We sought the pressure at which the lattice parameter a of NbW (CsCl type) reaches 3.1993 Å, within 0.0030 Å. The lattice parameter a was calculated with PBE in GPAW. Only 0, 4, 8 and 16 GPa are available as settings for the runs.

The first run, at 0 GPa, gives 3.2349 Å. The current result is too high. Because pressure usually shortens the lattice parameters, the search moved to 8 GPa, which gave 3.2003 Å. This is within the tolerance, and the search ends.